Determination of the share of I replaced by F at which NaI (rock salt) attains a specified Young's modulus

The task is to find the share of I replaced by F at which NaI (rock salt) has a Young's modulus of 30 GPa, to within 1 GPa. The answer is sought through PBEsol calculations in VASP. Only the settings 0, 25, 50, 75 and 100 % may be used for the runs.

A first run at 25 % gives 26 GPa. Since the result is too low and its trend with the setting is not yet known, a further run follows at 0 %, with 23 GPa.

Linear estimation from the last two runs suggests 58 %. Taking the nearest available setting, 50 %, one obtains 29 GPa. The result meets the target within the tolerance, and the search stops here, after three runs.